Which of 10 crystals that contain tin has a volume per atom of 30.13 Å³, within 0.70 Å³? We calculate the volume per atom for one candidate at a time, with PBE+D3 in CP2K.

The table gives the known mean atomic mass of each candidate.

| candidate | mean atomic mass (u) |
|---|---|
| SnCO4 (P2_1) | 32 |
| SnPbBr6 (R3) | 101 |
| Ca4SnAs (I4mm) | 59 |
| GeSn (R3m) | 96 |
| SnSeS (P2/m) | 77 |
| CuAg2Sn (Pmn2_1) | 99 |
| Si5SnC6 (P3m1) | 28 |
| Si2Ge3Sn2C (Pm) | 65 |
| Sn2Sb (P2) | 120 |
| In3Sn (Fm-3m) | 116 |

For crystals that contain tin, earlier results link the two properties: when the mean atomic mass is higher, the volume per atom is mostly larger. We choose candidates with this in mind. Candidate one is SnCO4. The calculation gives 11.70 Å³. Too low. SnPbBr6 has a higher mean atomic mass, 101 u. Its result is 34.71 Å³. Fit a straight line to the last two results. The target sits at a mean atomic mass of about 87 u. GeSn, with 96 u, is the best match left and yields 30.31 Å³. This crystal meets the target. No further calculation is needed.